The aim is to identify, among 14 crystals that contain selenium, a crystal with a band gap within 0.08 eV of 1.63 eV. The band gap is obtained with revTPSS in VASP 6.6.1 for a single candidate at a time. These calculations start from structures that had been relaxed with PBEsol.

The following table gives the mean atomic mass of every candidate, which is available beforehand:

```
candidate,structure,mean atomic mass (u)
Zn4Te3Se,Pm-3m,90.41
Hg2SeS,P3m1,128.05
ZnBe3Se4,P3m1,51.04
LiGaSeS,P2/m,46.92
YNbSe4,P-4m2,82.95
Cd2SeS,P3m1,83.96
MoSe3,Imma,83.22
Zn2SeS,P3m1,60.45
Zn5SeS4,R3m,53.41
Cd2TeSe,R3m,107.85
VMoSe5,I4mm,77.39
Mg3Zn3TeSe5,P31m,65.96
MgCdSe2,P3m1,73.66
Zr3HfSe8,P-4m2,90.33
```

For crystals that contain selenium, previous results indicate that the band gap is mostly smaller where the mean atomic mass is higher. The choice of the next candidate is based on this trend.

The first calculation concerns Hg2SeS, and the result is 0.00 eV.

Being too low, this result points to a crystal with a lower mean atomic mass. The choice falls on Zr3HfSe8 (90.33 u), which yields 0.38 eV.

This is too low, so a crystal with a lower mean atomic mass is taken next: Zn2SeS, whose mean atomic mass is 60.45 u. It gives 1.77 eV.

On a linear estimate from the two most recent results, the target corresponds to a mean atomic mass near 63.46 u. The closest remaining candidate is Mg3Zn3TeSe5, at 65.96 u. Its result is 1.95 eV.

The result for Mg3Zn3TeSe5 moved away from the target, contrary to the rule of thumb. The mean atomic mass is therefore not the only factor, and the search continues. Since the value is too high, MgCdSe2 is calculated next, its mean atomic mass (73.66 u) being higher. The result is 1.62 eV.

This crystal therefore meets the requirement, and the search ends.